# Screening crystals of space group C2/m that contain selenium by mean nearest-neighbour distance

One at a time, 10 crystals of space group C2/m that contain selenium are calculated with rVV10 in the unnamed code until one has a mean nearest-neighbour distance of 3.000 Å, within 0.020 Å.

Each candidate's mean atomic mass is known beforehand. The values are as follows.

```
candidate,mean atomic mass (u)
HfSn2Se2S4,78
SiSeBr2,67
GeSnBi4Se8,119
ZrSn2Se2S4,68
Ga2Se2S3,56
BiSbSe3,114
W2TeSe3,122
VPtSe2S2,78
H4SeC9N2,14
Bi2TeSe2,141
```

Among crystals of space group C2/m that contain selenium, a higher mean atomic mass has mostly gone with a larger mean nearest-neighbour distance in earlier results. The search uses this as a guide, within crystals of space group C2/m that contain selenium.

1. Starting with BiSbSe3, the result is 2.755 Å.
2. The result falls short. Choosing a higher mean atomic mass leads to Bi2TeSe2 (141 u), which gives 2.991 Å.

This crystal is the one sought. The search is complete after two runs.